Objective: identify which of 13 crystals that contain vanadium has an elastic constant C33 of 417.59 GPa, within 7.00 GPa. The elastic constant C33 is calculated with PET-OMat-S in UPET, one candidate at a time.

Known formation energies of the candidates, from earlier calculations, are as follows.

| candidate | formation energy (eV/atom) |
|---|---|
| V3Ga2Fe3N2 (P-4m2) | -0.4434 |
| TaV2C2 (P6_3/mmc) | -0.4237 |
| TiVWC2 (R3m) | -0.4883 |
| Ta3VC2 (P3m1) | -0.5704 |
| V2CuAuS4 (P-6m2) | -0.6133 |
| VCo2Ir2Ge (P-6m2) | -0.0819 |
| Ti2V3Ge3 (P6_3/mcm) | -0.4036 |
| V3Zn3Ga2N2 (P-4m2) | -0.1234 |
| V2SiN (P4/mmm) | -0.0756 |
| TaVN2 (P-6m2) | -1.1600 |
| TaVIr2 (P4/mmm) | -0.5517 |
| V2FeRu (P4/mmm) | -0.1878 |
| Ta2VMo3 (P4/mmm) | -0.1307 |

For crystals that contain vanadium, earlier results show that those with a higher formation energy mostly have a lower elastic constant C33. The next candidate is chosen on this basis.

Candidate 1: VCo2Ir2Ge. Result: 371.64 GPa. The result is below the target, so the next candidate has a lower formation energy: V2FeRu, at -0.1878 eV/atom. It gives 291.78 GPa. The value for V2FeRu is further from the target than before, which the rule of thumb does not predict. Other factors besides the formation energy apply, and the search proceeds. Since the value falls short of the target, TaV2C2 is chosen next for its lower formation energy of -0.4237 eV/atom. Result: 389.89 GPa. From a straight line through the two latest results, the target corresponds to a formation energy of about -0.4903 eV/atom. The next candidate is TiVWC2, at -0.4883 eV/atom, with a result of 414.97 GPa. This crystal meets the target of 417.59 GPa within tolerance. The search ends after four runs.